**Which pressure gives ZrTi2SnO8 (Pmm2) the wanted lattice parameter b**

At which pressure does the lattice parameter b of ZrTi2SnO8 (Pmm2) reach 3.44 Å, within 0.01 Å? We answer this with PBEsol calculations in VASP. We can run calculations only at 0, 3, 6 and 9 GPa.

A first run at 3 GPa returns 3.47 Å. Because pressure usually shortens the lattice parameters, a result that is too high points to 9 GPa as the next setting. That run gives 3.44 Å. This value falls within the tolerance, and the search concludes.